The aim is to find the biaxial strain in the (110) plane that brings the density of TiN (rock salt) to 5.373 g/cm³ with a tolerance of 0.010 g/cm³. Calculations are carried out at the PBEsol level in VASP. No settings other than -1, 0, +1 and +2 % were included in the calculations.

At 0 %, the first run returns 5.522 g/cm³. The result to date is too high. It is established that stretching a crystal usually lowers its density, so the search continues with +1 %, for which a value of 5.445 g/cm³ is obtained. From a linear estimate through the last two points, the target should lie at roughly +1.9 %. At +2 %, the closest available setting, we obtain 5.371 g/cm³. As this matches 5.373 g/cm³ within the tolerance, the procedure is complete after three runs.